At which thickness of a film with (11-20) faces does the band gap of CdO (wurtzite) come to 0.713 eV, within 0.040 eV? This is answered by PBEsol calculations carried out in VASP. Results can be obtained at 3.6, 5.4, 7.2 and 9.1 Å and at no intermediate or additional settings.

The calculation at 3.6 Å yields 1.293 eV. A result above the target was obtained at the very first setting, which lay at one end of the range. Only one direction was therefore left open, and 5.4 Å was run next, giving 0.882 eV. Since the target has not yet been reached in this direction, 7.2 Å is taken next, with the result 0.720 eV. Since the target is reached within the tolerance, the search is complete.